Candidates from a set of 11 crystals of two elements are calculated one at a time with PBEsol in VASP 6.6.1, until one shows a basal-plane product of resistivity and mean free path of 14.8 ×10⁻¹⁶ Ω m² within 0.7 ×10⁻¹⁶ Ω m².

Earlier calculations provide the volume per atom for every candidate, as the following table shows.

| candidate | structure | volume per atom (Å³) |
|---|---|---|
| PtRh | P4/nmm | 14.26 |
| ScAu2 | I4/mmm | 17.83 |
| InPd5 | R32 | 15.27 |
| PtRu | P4/nmm | 14.16 |
| GaBi | P4/nmm | 25.65 |
| RbO2 | I4/mmm | 18.82 |
| LiCu2 | P6/mmm | 12.22 |
| LuAg2 | I4/mmm | 19.53 |
| Cu2Ir | CdI2 type | 12.54 |
| Pt2Si | I4/mmm | 15.29 |
| Pd3Sn | I4/mmm | 15.69 |

The choice follows a trend from earlier results for crystals of two elements: those with a larger volume per atom mostly show a larger basal-plane product of resistivity and mean free path. We start with RbO2, whose basal-plane product of resistivity and mean free path comes out at 22.7 ×10⁻¹⁶ Ω m². To bring the value down, we select PtRu, whose volume per atom of 14.16 Å³ is smaller, and obtain 4.5 ×10⁻¹⁶ Ω m². The straight line through the last two results meets the target at a volume per atom of about 16.80 Å³, so ScAu2, with 17.83 Å³, comes next. It gives 15.4 ×10⁻¹⁶ Ω m². This crystal therefore matches the target of 14.8 ×10⁻¹⁶ Ω m², and the search stops after three runs.